# The band gap of crystals that contain tin and the search for a given value

I searched 11 crystals that contain tin for a band gap of 2.7 eV, allowing 0.1 eV. The calculations were made with G0W0@LDA in ABINIT 10.8.3, one candidate after another. For the structures themselves, I relied on an earlier relaxation with PBEsol. The table below lists the mean atomic mass of each candidate, which was known beforehand:

| candidate | structure | mean atomic mass (u) |
|---|---|---|
| CsSnCl3 | cubic perovskite | 71.59 |
| SnSiO4 | F-43m | 35.13 |
| SnC | zinc blende | 65.36 |
| NaSnN | P6_3mc | 51.90 |
| SnO2 | P4_2/mnm | 50.24 |
| SnC | wurtzite | 65.36 |
| SnPbO3 | cubic perovskite | 74.78 |
| ZrSnO4 | Cmmm | 45.66 |
| TiSnO4 | Cmmm | 38.43 |
| SrGaSnH | P3m1 | 69.27 |
| SiSn | zinc blende | 73.40 |

Earlier results for crystals that contain tin show that those with a higher mean atomic mass mostly have a smaller band gap. I used this to guide the choice of candidates.

Starting with CsSnCl3, I obtained a band gap of 1.6 eV.

Since this falls short of the target, I turned to a crystal with a lower mean atomic mass, namely SnC (wurtzite) (65.36 u), and obtained 1.7 eV.

As the value was too low, I moved to NaSnN, whose mean atomic mass of 51.90 u is lower. It gave 1.7 eV.

The result being too low, the next candidate was ZrSnO4, which has a lower mean atomic mass (45.66 u). It gave 3.9 eV.

On a straight line through the two latest results, the target corresponds to a mean atomic mass of about 49.06 u. Among the remaining crystals, SnO2 is closest at 50.24 u. It gave 2.7 eV.

This crystal is therefore the one sought, found after five runs.